## The formation energy of crystals that contain titanium and the search for a match

Which of 14 crystals that contain titanium has a formation energy of −0.91 eV/atom, within 0.10 eV/atom? We calculate the formation energy for one candidate at a time, with LDA in GPAW. Earlier calculations supply one number per candidate: its mean nearest-neighbour distance. The table gives these numbers.

| candidate | structure | mean nearest-neighbour distance (Å) |
|---|---|---|
| BaTiO3 | Amm2 | 2.070 |
| TiVPb2O6 | P4/mmm | 2.073 |
| TiNi2Sn | Heusler | 2.586 |
| TiTaC2 | P4/mmm | 2.168 |
| TiMo | Cmmm | 2.613 |
| BaTiO3 | P4mm | 2.084 |
| Ti2GeSnC2 | P3m1 | 2.100 |
| Sc2TiSiO7 | Cm | 1.767 |
| TiRhSb | half-Heusler | 2.608 |
| TiTaW2Si4 | Pmm2 | 2.546 |
| TiCoSi | half-Heusler | 2.368 |
| BaSrTi2O6 | P4/mmm | 2.111 |
| TiAl5Rh | P4/mmm | 2.553 |
| Ti4CdSnC2 | P-6m2 | 2.302 |

A rule of thumb guides the next pick. In earlier results for crystals that contain titanium, those with a larger mean nearest-neighbour distance mostly have a higher formation energy.

We start with TiAl5Rh. The result is −0.57 eV/atom.

To bring the value down, we need a smaller mean nearest-neighbour distance. TiTaW2Si4 has 2.546 Å and gives −0.29 eV/atom.

TiTaW2Si4 breaks the rule of thumb. Its result is further from the target. Other things besides the mean nearest-neighbour distance matter. The search continues. To bring the value down, we need a smaller mean nearest-neighbour distance. TiCoSi has 2.368 Å and gives −0.68 eV/atom.

A linear estimate points to a mean nearest-neighbour distance near 2.263 Å. The nearest remaining candidate is Ti4CdSnC2, with 2.302 Å. Its result is −0.73 eV/atom.

Draw a straight line through the last two points. It reaches the target at a mean nearest-neighbour distance of roughly 2.064 Å. BaTiO3 (Amm2), at 2.070 Å, is the closest match left. It gives −3.48 eV/atom.

The result is below the target. We turn to a crystal with a larger mean nearest-neighbour distance: TiTaC2, at 2.168 Å. Its result is −0.87 eV/atom.

This crystal is the one that was sought, and the search stops.